## Biaxial strain in the (0001) plane as a control on the minimum direct gap of Y2CdP2Br2 (R3m)

For Y2CdP2Br2 (R3m), we search for the biaxial strain in the (0001) plane that yields a minimum direct gap of 1.273 eV within 0.004 eV, running HSE06 calculations in VASP. The crystal structures rest on a relaxation with r2SCAN, carried out before the present calculations. We restrict the runs to -1.5, -0.75, 0, +0.75 and +1.5 %, and no intermediate settings are computed.

A first run at -1.5 % returns 1.201 eV. With the first run at the edge of the range and its value too low, every remaining candidate lies on one side. The search turns to -0.75 % and obtains 1.230 eV. The direction is right, but the step falls short. At 0 %, further along, we obtain 1.253 eV. A straight line through the last two runs reaches the target at about +0.65 %. The nearest available setting is +0.75 %, and it gives 1.271 eV. This is within the tolerance of the target value, so the search ends.

The following table collects each run in turn, from first to last.

```
strain (%),minimum direct gap (eV)
-1.5,1.201
-0.75,1.230
0,1.253
0.75,1.271
```